**Locating the share of H replaced by O at which ZrH2 (fluorite) attains a prescribed lattice parameter a**

Calculations with PBE in GPAW are used to determine the share of H replaced by O at which ZrH2 (fluorite) attains a lattice parameter a of 5.0843 Å, to within 0.0070 Å. The search is confined to the settings 0, 12.5, 50, 75 and 100 %, since these are the only ones at which a run can be made.

Starting at 12.5 %, one obtains 4.8619 Å.

Being too low, this calls for a change of setting, but its direction cannot be told from one run. A second run at 0 % gives 4.8009 Å.

Drawing a straight line through the last two points, one expects the target near 58 %. The run at 50 %, the nearest setting to this, yields 5.0226 Å.

A linear estimate from the last two results places the target at about 64 %, so the next run is made at 75 %, the closest setting available, and gives 5.0841 Å.

This meets the target 5.0843 Å within the tolerance, which concludes the search after four runs.